The aim is to find the strain along [010] under uniaxial stress at which Ni2Pt2Si3Ge (Pm) has a uniaxial stress of -0.86 GPa, within 0.20 GPa. Each run is a PBE calculation in VASP. Only -1.6, -0.8, +0.8 and +1.6 % are possible as settings for the runs.

The search starts at +1.6 %. The result is 1.71 GPa.

So far the result is too high. It is known that more stretching needs more tensile stress. This points to -0.8 % as the next setting, which gives -0.90 GPa.

That lies within the tolerance around the target of -0.86 GPa. The search stops here.